## Tuning HgSe (zinc blende) to a chosen pressure by varying the biaxial strain in the plane normal to [001]

Our aim is a pressure of 0.7 GPa for HgSe (zinc blende), within 0.3 GPa. The setting to vary is the biaxial strain in the plane normal to [001], and each run is a PBEsol calculation in the unnamed code. Runs can be done at -4.62, +1.77, +2.04 and +2.82 %, but not at any setting in between or beyond.

We start at +1.77 % and get −0.4 GPa. The value we have is too low, and we know that stretching a crystal lowers the pressure in it. That points us to −4.62 %. This run gives 1.3 GPa. The target of 0.7 GPa sits between the results of two neighbouring settings, −4.62 % and +1.77 %, but neither result is close enough. −4.62 % is the nearer of the two, with 1.3 GPa. Joining the two results with a straight line gives an estimate of about −2.36 %.